Which thickness of a film with (10-10) faces gives GaAs (wurtzite) the electron affinity we want

So for GaAs (wurtzite), we're looking for the thickness of a film with (10-10) faces where the electron affinity comes out at 3.949 eV, within 0.006 eV. The runs are PBEsol, done in GPAW. The choices are 3.5, 6.9, 10.4 and 13.9 Å. Those are the only settings we can run.

The first run is at 13.9 Å, and it gives 4.074 eV. Too high at the extreme setting. So we can drop that end and look only the other way. 10.4 Å is next. The result is 3.949 eV. That is within the tolerance. We stop here.